The target was a Fermi velocity of 4.339 ×10⁵ m/s, with a tolerance of 0.200 ×10⁵ m/s, and the candidates were 12 crystals that contain nitrogen. Each run used AM05 in Quantum ESPRESSO and covered a single candidate. Before the search, we gathered the mean nearest-neighbour distance of each candidate from earlier calculations:

```
candidate	structure	mean nearest-neighbour distance (Å)
HfN	rock salt	2.25
TiTaN2	P-3m1	2.16
ZrMoCN	P4/mmm	2.20
NbRuN2	P-6m2	2.16
ZrHfCN	P4/mmm	2.29
TaN	NiAs type	2.19
NbMoCN	P3m1	2.19
TaMoCN	P3m1	2.18
HfTaN2	P-3m1	2.23
TiTaN2	P4/mmm	2.14
ZrNbCN	P4/mmm	2.24
TaNbN2	P-3m1	2.21
```

For crystals that contain nitrogen, earlier results indicated that a larger mean nearest-neighbour distance mostly went with a higher Fermi velocity. We used this to choose among the candidates.

1. A first run was made for ZrHfCN, giving 8.620 ×10⁵ m/s.
2. Being too high, the result led to the choice of TaNbN2, a crystal with a smaller mean nearest-neighbour distance of 2.21 Å, which yielded 4.470 ×10⁵ m/s.

The value was close enough to 4.339 ×10⁵ m/s, and the search stopped with this crystal.